### Going through films with (11-20) faces to match an ionisation energy

The goal is to find, among 12 films with (11-20) faces, one with an ionisation energy of 4.75 eV to within 0.08 eV. We compute the ionisation energy candidate by candidate, using r2SCAN in VASP. Here is the band gap for every candidate, taken from earlier calculations:

```
candidate         crystal structure                    film  band gap (eV)
SiGe(11-20)                wurtzite         7.8 Å, H-capped           1.97
Si3GeSn2(11-20)                P3m1         8.2 Å, H-capped           1.21
Mg2TeSe(11-20)                    –  8 Å, Te at the surface           3.29
Al2InBP4(11-20)                P3m1                   7.5 Å           1.60
CaGaGeH(11-20)                 P3m1                   4.2 Å           0.70
Sn3TeSe2(11-20)               P-3m1                   4.4 Å           1.30
Cd2SeS(11-20)                  P3m1                   8.4 Å           2.13
MgHgSe2(11-20)                  R3m                   6.4 Å           1.76
Na2PdC2(11-20)                P-3m1                   4.5 Å           1.50
Ga2BSbAs2(11-20)               P3m1                   9.7 Å           0.84
ZnCdTe2(11-20)                 P3m1                   8.8 Å           2.24
InAlSb2(11-20)                  R3m                   6.7 Å           0.36
```

So for films with (11-20) faces, earlier results say the band gap and the ionisation energy mostly rise together. A larger band gap tends to mean a higher ionisation energy, and we pick on that basis.

Our first calculation is for MgHgSe2(11-20), which comes to 5.86 eV. That is too high, so a crystal with a smaller band gap comes next: CaGaGeH(11-20), with a band gap of 0.70 eV. It gives 4.14 eV. A linear estimate from the last two results suggests a band gap of roughly 1.08 eV. The nearest remaining candidate is Si3GeSn2(11-20), with 1.21 eV, and it gives 4.64 eV. A straight line through the last two results puts the target at a band gap of about 1.32 eV. Of the candidates left, Sn3TeSe2(11-20) is nearest, at 1.30 eV, and gives 4.91 eV. Between 1.21 eV and 1.30 eV: that's the band gap the wanted crystal should have, judging by the results and the rule we followed. Unfortunately, none of the untried candidates has a band gap in that interval, so there's nothing left to pick. Of the four runs we made, the one that got nearest was for Si3GeSn2(11-20), at 4.64 eV.